Here's a search for the biaxial strain in the (010) plane at which Zn2As2O7 (C2/m) has an in-plane stress of 1.2 GPa (tolerance 0.3 GPa). All runs are PBEsol, done in VASP. The calculations can only be done at -2, -1, +1 and +2 %. Any answer has to come from that set.

The first setting tried is +2 %, which gives 3.0 GPa.

The value so far is too high. Since more stretching needs more tensile stress, the next setting to try is +1 %, which gave 1.4 GPa. Good enough, as it's inside the tolerance, and the search ends there.